We are looking among 13 crystals that contain calcium for one with a maximum zone-centre phonon frequency without LO shift of 542 cm⁻¹, to within 30 cm⁻¹. Each candidate is calculated separately with MACE-MPA-0 in MACE 0.3.16.

Before starting, it helps to have the bulk modulus of each candidate at hand. These values come from earlier calculations:

```
candidate,structure,bulk modulus (GPa)
CaGeBP,P4/nmm,56
Ca2ZrTaO6,P4/mmm,165
SrCaO2,P-6m2,95
Ca2MgO3,P-3m1,115
CaLaTa2O6,Fm-3m,204
BaCaNb2O6,Fm-3m,170
CaLa2CdAg4,P4/mmm,48
CaZrPI,R3m,43
CaLu2ZrCu4,R-3m,67
CaS2,Immm,46
Ca3AlN3,P4/mmm,74
Ca3Zn2O5,R-3m,128
SrCaZr2O6,Fm-3m,159
```

A useful guide for crystals that contain calcium: in earlier results, a higher bulk modulus mostly came with a higher maximum zone-centre phonon frequency without LO shift. We choose candidates with this in mind.

1. First up is CaLaTa2O6, with a result of 677 cm⁻¹.
2. The result is above the target. We move to a lower bulk modulus and pick Ca2ZrTaO6 (165 GPa), which gives 715 cm⁻¹.
3. The value for Ca2ZrTaO6 moved the wrong way, which shows that the bulk modulus is not the whole story. We keep going. To bring the value down we choose a lower bulk modulus: Ca2MgO3 has 115 GPa and gives 545 cm⁻¹.

This is close enough: Ca2MgO3 gives 545 cm⁻¹.